The goal is a lattice parameter a of 5.525 Å for ThAs (rock salt), within 0.040 Å, by adjusting the share of Th replaced by Sc. The runs below were done with PBEsol in the unnamed plane-wave code. Runs can be set up at 0, 25, 50, 75 and 100 %, but not at any setting other than these.

The first calculation is at 75 % and yields 5.619 Å. Since the result is too high and a single run cannot tell the direction, I checked 25 % as well. The result there is 5.868 Å. Drawing a straight line through the last two points puts the target near 94 %. I used 100 %, the closest available setting, and got 5.411 Å. Between the neighbouring settings 75 % and 100 % the result passes through 5.525 Å, but neither run lands within tolerance, so no setting qualifies. The nearest is 75 %, giving 5.619 Å. A linear estimate between the two places the target near 86 %.